You vary the biaxial strain in the (010) plane for TaWMo2Se8 (Pmm2) until its density comes to 7.918 g/cm³ within 0.020 g/cm³. The calculations run in VASP with PBE+D3(BJ). For this task, you pick your runs from 0, +1, +2 and +3 % and from nothing else.

You start at 0 % and obtain 8.189 g/cm³.
So far the result is too high. We know that stretching a crystal usually lowers its density. This tells us which side to search, and the next run uses +2 %, which gives 7.926 g/cm³.
With this result the search is complete.